We look for the pressure at which Mo4Te4Se3S (Cm) has a lattice parameter a of 26.3365 Å, within 0.1000 Å, and run r2SCAN+rVV10 calculations in VASP to find it. We can run the calculations only at 0, 2, 4, 6 and 8 GPa.

We start at 0 GPa and get 28.0621 Å. So far the result is too high. We know that pressure usually shortens the lattice parameters, so the next run uses 4 GPa and gives 26.7598 Å.

A straight line through the last two runs reaches the target at about 5.3 GPa. The nearest available setting is 6 GPa, which gives 26.4057 Å. The result falls within the tolerance, and we stop after three runs.